At which pressure does the volume per atom of Mo3GeSnC3 (P3m1) come to 14.977 Å³, within 0.090 Å³? Calculations with PBE, run in VASP 6.6.1, are used to settle this. The available settings are 0, 5, 10 and 20 GPa, and runs at any other setting are not possible.

The first run, at 0 GPa, gives 15.793 Å³.

The latest result is too high. The next setting is taken from the side indicated by the fact that pressure lowers the volume per atom, so the search proceeds to 10 GPa, where the value is 14.688 Å³.

With the target enclosed by the runs at 0 GPa and 10 GPa, a setting in between, 5 GPa, is chosen next. It gives 15.149 Å³.

The search ends without a setting that satisfies the tolerance. Its best result comes from 5 GPa, at 15.149 Å³. Since the target of 14.977 Å³ falls between the values for the adjacent settings 5 GPa and 10 GPa, a linear estimate between them puts the matching setting near 6.9 GPa.

All of these runs are collected in the following table, in the sequence in which they were carried out.

| pressure (GPa) | volume per atom (Å³) |
|---|---|
| 0 | 15.793 |
| 10 | 14.688 |
| 5 | 15.149 |